Adjusting share of Se replaced by S to reach a set lattice parameter a for ZrSnSe4 (single layer)

At which share of Se replaced by S does the lattice parameter a of ZrSnSe4 (single layer) come to 3.80 Å, within 0.01 Å? This is determined by calculations with PET-MAD-S 1.6 in UPET. Runs can only be made at the following settings: 0, 25, 50, 75 and 100 %.

The initial calculation is made at 75 % and returns 3.73 Å. Since the value is too low and one run does not show the trend, the next run is at 50 %. Result: 3.77 Å. The last two runs, joined by a straight line, point to roughly 31 %. Run at 25 %: 3.80 Å. That meets the target of 3.80 Å within the set tolerance, so no further runs are needed.